The question for IrRu (WC type) is at which biaxial strain in the (10-10) plane its volume per atom reaches 13.96 Å³, within 0.02 Å³. We are answering it with PET-OMat-S calculations in UPET. Runs are only possible at -1, -0.5, 0, +0.5 and +1 %.

At 0 %, the starting point, the result is 14.14 Å³. So far the result is too high. Since stretching a crystal usually gives it more volume, we moved to -0.5 % next, and that gave 14.05 Å³.

The linear estimate from the two most recent runs is about -1.00 %, so we went to the nearest available setting, -1 %. That gives 13.96 Å³. That result falls inside the tolerance, which completes the search.

All runs from this round are collected below, oldest first.

```
strain (%)  volume per atom (Å³)
0                          14.14
-0.5                       14.05
-1                         13.96
```